Finding the biaxial strain in the (0001) plane that gives C (P6_3/mmc) the wanted maximum zone-centre phonon frequency without LO shift

In this exercise, the biaxial strain in the (0001) plane is varied until the maximum zone-centre phonon frequency without LO shift of C (P6_3/mmc) lies within 8.0 cm⁻¹ of 1332.6 cm⁻¹. The maximum zone-centre phonon frequency without LO shift is calculated with vdW-DF in SIESTA. The settings that can be run are 0, +1, +2 and +3 %, and nothing in between.

We start at 0 % and obtain 1498.0 cm⁻¹. Since the starting setting was an extreme one and its result came out too high, the search can only move in one direction. Trying +2 % gives 1391.8 cm⁻¹. Next, a linear estimate from the last two runs gives about +3.1 %, so the run is made at +3 %. It gives 1335.1 cm⁻¹. With this, the result is within the tolerance and we stop after three runs.